This search looks for the biaxial strain in the (0001) plane that brings the phonon-limited electron mobility at 300 K of AlBN2 (R3m) to 277.67 cm²/(V s), within 7.00 cm²/(V s), using PBEsol in Quantum ESPRESSO. The mobility also draws on other calculations: HSE06 bands from VASP, and GGA electron–phonon couplings from Quantum ESPRESSO. Possible settings: -1.5, 0, +1.5 and +3 % only.

At 0 % the result is 247.84 cm²/(V s). The value is below the target. A single run says nothing about direction, so +3 % is tried as well and gives 138.84 cm²/(V s). A linear estimate from the last two runs points to about -0.8 %. The closest available setting, -1.5 %, gives 273.63 cm²/(V s). The search ends with this run, as the result lies within the tolerance.